The search covers 9 crystals that contain bromine, with a band gap of 1.828 eV, within 0.200 eV, as the aim. One candidate at a time is calculated with HSE06 in Quantum ESPRESSO 7.5. The geometries come from an earlier relaxation with PBE+D3(BJ). The mean atomic mass of each candidate is already known and is listed below.

| candidate | structure | mean atomic mass (u) |
|---|---|---|
| ScAgBr4 | P2/m | 78.74 |
| ScNbP2Br2 | Pm | 59.94 |
| TiPBr | P3m1 | 52.91 |
| Ca2H2BrCl | P4mm | 32.92 |
| LuScBr2O2 | P4mm | 68.62 |
| Li2CuBr2Cl | P3m1 | 45.45 |
| Zr2I3Br3 | Pm | 100.36 |
| CaHBr | P4/nmm | 40.33 |
| Na2CuBr2Cl | P3m1 | 50.80 |

The choice is guided by earlier results for crystals that contain bromine, in which the band gap is mostly smaller where the mean atomic mass is higher. First, ScNbP2Br2 is calculated, giving 1.185 eV. The result is too low, which points to a lower mean atomic mass. The next candidate is therefore TiPBr, with a mean atomic mass of 52.91 u, and it gives 1.849 eV. This crystal matches the target, and the search ends here.